### Screening films with (110) faces for a target surface energy

The aim here is to find which of 16 films with (110) faces has a surface energy of 2.393 J/m² within 0.100 J/m², calculating the surface energy with LDA in VASP for one candidate at a time. Earlier calculations give the mean nearest-neighbour distance of every candidate, and these values are collected in the following table.

```
candidate       crystal structure    film  mean nearest-neighbour distance (Å)
Sn(110)                       fcc   8.4 Å                                3.121
Fe2CoNiB2(110)               Fmm2   7.0 Å                                2.012
GaSb(110)             zinc blende  17.1 Å                                2.615
Fe2CoNi(110)               P4/mmm   4.0 Å                                2.319
SrSi2(110)               I4_1/amd   4.6 Å                                2.579
HfC(110)                rock salt  11.3 Å                                2.230
HfSiO4(110)              I4_1/amd   4.6 Å                                1.719
AgInTe2(110)                I-42d   9.0 Å                                2.695
ZnSnP2(110)                 I-42d   3.9 Å                                2.333
HgPd(110)                  P4/mmm  10.6 Å                                2.775
Na3Pb2(110)                  C2/m   5.1 Å                                3.155
BP(110)               zinc blende   6.4 Å                                1.897
CdO(110)              zinc blende   3.5 Å                                2.065
TaC(110)              zinc blende  11.8 Å                                2.035
CdTe(110)             zinc blende  13.6 Å                                2.751
HfO2(110)                  rutile  13.5 Å                                1.992
```

Earlier results for films with (110) faces show that those with a larger mean nearest-neighbour distance mostly have a lower surface energy, and this guided the choice of candidates.

The first calculation, for AgInTe2(110), gives a surface energy of 0.381 J/m².

The value is too low, which points to a crystal with a smaller mean nearest-neighbour distance, and BP(110), whose mean nearest-neighbour distance is 1.897 Å, yields 2.344 J/m².

The value is close enough to 2.393 J/m² to identify this crystal as the one sought, after two runs.